## Search among crystals of space group P-6m2 for a target volume per atom

I looked among 14 crystals of space group P-6m2 for a volume per atom of 15.38 Å³, within 1.00 Å³. The volume per atom was calculated for one candidate after another, with r2SCAN in the unnamed code. I already had the mean atomic mass for each candidate, as given below.

| candidate | mean atomic mass (u) |
|---|---|
| WN2 | 70.6 |
| MgZn7 | 60.2 |
| Nb2VCN2 | 46.1 |
| La2BeAs2Te | 94.0 |
| ZnIn2GeO6 | 46.4 |
| RbKSr6 | 81.3 |
| Ti4AlSiN2 | 34.3 |
| BaSb | 129.5 |
| Nb2MoN3 | 54.0 |
| TiMo2CN2 | 46.6 |
| Cu2AgSn | 88.4 |
| BaPtSb | 151.4 |
| ScAuSi | 90.0 |
| Cs3Ag3Bi2 | 142.5 |

For crystals of space group P-6m2, earlier results indicate that a higher mean atomic mass mostly goes with a larger volume per atom, and I chose the candidates with this in mind. A first run for ZnIn2GeO6 gives 11.93 Å³. Too low, so I looked for a higher mean atomic mass and took MgZn7 (60.2 u). The result is 14.85 Å³. This crystal is the one I was looking for.